This search targets a minimum direct gap of 3.074 eV, within 0.040 eV, for BaSb2O6 (P-31m), varying the biaxial strain in the (0001) plane. All runs use PBE in the unnamed plane-wave code. Runs can be performed at -1.2, 0, +1.2 and +2.4 %, and at no other setting.

The first run, at +1.2 %, gives 2.822 eV. The result falls short of the target. To establish the direction, a second run is made at 0 %. It gives 3.074 eV. The deviation from the target is within the tolerance. The search therefore ends.